Biaxial strain in the (111) plane and the maximum zone-centre phonon frequency without LO shift of TiPtGe (half-Heusler)

We search for the biaxial strain in the (111) plane that brings the maximum zone-centre phonon frequency without LO shift of TiPtGe (half-Heusler) to 235.8 cm⁻¹ within 0.2 cm⁻¹, using PBE in CP2K. The available runs cover -1, -0.5, 0, +0.5 and +1 % and no settings in between.

A first calculation at 0 % returns 236.9 cm⁻¹. That is too high, and one run does not show which way to go, so the second run uses -1 %. It gives 244.7 cm⁻¹.

That moves away from the target, so we switch to +0.5 % on the other side and get 236.1 cm⁻¹. The direction is right and the step too small. A run further on, at +1 %, yields 235.3 cm⁻¹. The available settings do not include one that hits the target. Settings +0.5 % and +1 % are adjacent and their results enclose 235.8 cm⁻¹, but both miss the tolerance. Setting +0.5 % gives the closer value, 236.1 cm⁻¹. A straight line through the two results crosses the target at about +0.69 %.